Our goal is a volume per atom of 11.416 Å³, within 0.500 Å³, among 14 crystals that contain niobium. We run PET-MAD-S 1.6 in UPET on one candidate at a time. The following table gives the known mean atomic mass for each candidate.

```
candidate,structure,mean atomic mass (u)
NbVSb2O10,Pm,39.1
Hf3Nb5C2N6,Amm2,69.3
TiNb3CN3,R3m,47.6
NbP,P6_3/mmc,61.9
ZrHfNb2O8,Pmm2,48.6
NbVWO8,Cm,41.4
NbCr2Si6,C222,40.6
Nb6AuIr,Pm-3,118.3
Zr2HfTi2NbN6,Amm2,52.8
Sr4ScNbSe8,C2/m,80.0
NbPb2,P6_222,169.1
KNbS2,P6_3/mmc,49.0
HfNbAlC,P-3m1,77.6
NbO2,I4_1/amd,41.6
```

Among crystals that contain niobium, a higher mean atomic mass mostly goes with a larger volume per atom, according to earlier results. That helps us decide which candidate to try.

1. First we calculate ZrHfNb2O8 and get 10.813 Å³.
2. That is too low, so we move to a crystal with a higher mean atomic mass: Zr2HfTi2NbN6, at 52.8 u. It gives 11.107 Å³.

Zr2HfTi2NbN6 meets the target with 11.107 Å³, after two runs.